**Finding a suitable density among crystals that contain arsenic**

We have 13 crystals that contain arsenic and want one with a density of 3.71 g/cm³, within 0.20 g/cm³. The density is calculated for one candidate at a time, with PBEsol using VASP. The table below gives the known mean atomic mass of each candidate.

```
candidate,mean atomic mass (u)
Eu2Rh4Si3As (Amm2),87.47
Cs4As3Cl3 (Cm),86.28
AlTlAs2 (P4/mmm),95.30
In5As4N (R3m),88.78
Ga3As2N (P3m1),62.17
Y2AlAs3 (P-6m2),71.59
B4AsN3 (Pmm2),20.02
Mg4CuAs3 (P-6m2),48.19
Li4AsP3Se8 (Cm),51.71
In5Sb2As2P (R3m),99.84
Nb2Cd3As4 (P-43m),91.41
Mn3GaFe3As (P-4m2),59.62
Al8SbAsP6 (R3m),37.40
```

For crystals that contain arsenic, a higher mean atomic mass has mostly gone together with a higher density in earlier results. We use this to decide which candidate to try.

Our first choice is AlTlAs2, and its density turns out to be 7.38 g/cm³. This is above the target. A lower mean atomic mass should help. Mg4CuAs3 has a mean atomic mass of 48.19 u, and its result is 3.80 g/cm³. This matches the target within the tolerance, so this crystal is the one we were looking for.